Which thickness of a film with (10-10) faces gives ZnSe (wurtzite) the electron affinity I wanted

I searched for the thickness of a film with (10-10) faces at which the electron affinity of ZnSe (wurtzite) comes to 3.5 eV, with a tolerance of 0.1 eV, running PBEsol in Quantum ESPRESSO. The only settings I can do runs at are 3.4, 6.9, 10.3 and 13.8 Å.

My first run was at 6.9 Å, which gives 3.8 eV. This is above the target, but one run isn't enough to know where to go, so the second run was at 3.4 Å, giving 3.4 eV. That falls inside the tolerance, and the search took two runs in total.